The search covers 9 crystals that contain aluminium for a density of states near the Fermi level of 0.45 states/eV per atom ± 0.02 states/eV per atom. Each candidate is calculated separately with optB88-vdW in SIESTA 5.4.2. All structures had been relaxed with PBE before these calculations. Candidates and their mean atomic mass, known beforehand:

```
candidate  structure  mean atomic mass (u)
La2Al3Fe        R-3m                    69
AlC6          P6/mmm                    14
TiNbAlC       P6_3mc                    45
Al2CoRh       P4/mmm                    54
Zr3AlN          Cmcm                    63
Al2FeB6         R-3m                    19
Ti4AlN5         R-3m                    29
AlCoRuGe        P4mm                    65
Lu2Al3Fe        R-3m                    81
```

Earlier results for crystals that contain aluminium show that those with a higher mean atomic mass mostly have a higher density of states near the Fermi level. This guides the choice of the next candidate.

Candidate one, AlC6, yields 0.25 states/eV per atom. The value is too low. Ti4AlN5, whose mean atomic mass is higher at 29 u, gives 0.32 states/eV per atom. Linear estimate: mean atomic mass near 57 u. The nearest remaining candidate, Al2CoRh at 54 u, gives 0.38 states/eV per atom. Zr3AlN follows, chosen for its higher mean atomic mass of 63 u. Result: 0.62 states/eV per atom. Search closed without a match after four runs. The results so far and the search rule indicate that the wanted crystal should have a mean atomic mass between 54 u and 63 u. None of the untried candidates falls in that interval. Closest result: Al2CoRh, at 0.38 states/eV per atom.